### A search among crystals that contain beryllium for a specified electronic permittivity

Among 11 crystals that contain beryllium, a crystal with an electronic permittivity of 5.63, within 0.10, is sought. The candidates are calculated individually with PBEsol in VASP. Values of the minimum direct gap, known from earlier calculations, are listed for all candidates below.

```
candidate         minimum direct gap (eV)
ZnBeSe2 (R3m)                         2.2
MgZnBeTe3 (P3m1)                      1.8
Na2Be3S4 (P-6m2)                      2.3
KBe2BO3F2 (R-3c)                      6.2
Be4CdSe2S3 (R3m)                      2.1
Zn3BeS4 (P-43m)                       2.8
Zn2BeS3 (P3m1)                        2.7
ZnBeS2 (I-42d)                        3.0
ZnBeTeSe (Pmm2)                       1.4
MgBe2P2 (P-3m1)                       2.7
ZnBeS2 (P3m1)                         3.2
```

Earlier results for crystals that contain beryllium show that those with a larger minimum direct gap mostly have a lower electronic permittivity. This relation guides the choice of the next candidate.

Calculation begins with Zn2BeS3, which gives 5.81. The last value being too high, ZnBeS2 (I-42d) follows, with a larger minimum direct gap of 3.0 eV. It returns 5.77. The value lies above the target. Moving to a larger minimum direct gap, the next choice is ZnBeS2 (P3m1) (minimum direct gap: 3.2 eV), with the result 5.69. This crystal therefore meets the requirement, and the search concludes after three runs.